The question is which of 11 crystals of three elements has a minimum direct gap of 2.162 eV, within 0.100 eV. We calculate the minimum direct gap with B1WC in VASP, one candidate at a time. Below are the values of volume per atom for all candidates, as obtained in earlier calculations.

| candidate | structure | volume per atom (Å³) |
|---|---|---|
| BaTiO3 | R-3 | 13.92 |
| ScCuSe2 | I-42d | 23.64 |
| AlAgO2 | R-3m | 10.80 |
| AlCuS2 | Pmn2_1 | 18.17 |
| HgZnTe2 | P3m1 | 30.85 |
| AlAgSe2 | I-42d | 23.92 |
| MgZrN2 | R-3m | 11.23 |
| MgHfN2 | R-3m | 10.95 |
| ZrZnN2 | P3m1 | 12.04 |
| MgHgTe2 | P3m1 | 33.58 |
| InCuSe2 | I-42d | 23.98 |

Among crystals of three elements, a larger volume per atom has mostly gone together with a smaller minimum direct gap in earlier results. That trend helps decide which candidate to try next.

For the first candidate, ScCuSe2, the result is 2.372 eV. That is too high, so the next candidate should have a larger volume per atom. We chose InCuSe2, whose volume per atom is 23.98 Å³, and it gives 0.731 eV. That is too low, so the next candidate should have a smaller volume per atom. We chose AlAgSe2, whose volume per atom is 23.92 Å³, and it gives 2.220 eV. This crystal meets the target within the tolerance, so no further candidates were needed after three runs.